This entry determines the share of Pb replaced by Ba at which the Debye temperature of PbF2 (fluorite) reaches 231.1 K, within 3.0 K, using PET-OMAD-S calculations in UPET 0.3.1. Of all possible settings, only 0, 25, 50, 75 and 100 % are covered by calculations.

The first run, at 25 %, gives 214.0 K. Since one run cannot show the direction, a second is made at 50 % after this low value. It returns 215.3 K. Moving further in the same direction, to 75 %, gives 229.0 K. Here the result is close enough to 231.1 K to fall within the tolerance, which ends the search.